# Selecting from crystals that contain germanium a crystal of given band gap

Which of 10 crystals that contain germanium has a band gap of 4.405 eV, within 0.200 eV? Calculations with mBJ in VASP answer this, one candidate at a time. The geometries on which these values rest were obtained earlier by relaxation with PBEsol. The candidates are listed below together with their mean atomic mass, which is known already.

```
candidate    structure  mean atomic mass (u)
Ge2Sb2Te3S2         Cm                  92.9
NaLiMgGeO4        C2/m                  23.9
GeSb2S4          I-4m2                  63.5
Ca2TiGeO6       P4/mmm                  29.7
Li2MgGeO4         C2/m                  21.9
Zn4SiGeO8          I-4                  35.0
MgGeO3            Pnma                  29.0
ZrHfGeSnO8         I-4                  49.1
Ti3GeN4O2           P1                  30.4
Ge2SiN4         P2_1/m                  32.8
```

Earlier results for crystals that contain germanium show that those with a higher mean atomic mass mostly have a smaller band gap. This guides the choice among the candidates. The search starts with Li2MgGeO4, and the result is 5.579 eV. To bring the result down, a crystal with a higher mean atomic mass is chosen, namely Zn4SiGeO8 at 35.0 u, and it yields 4.379 eV. The value lies within the tolerance, so this is the crystal the search was meant to find.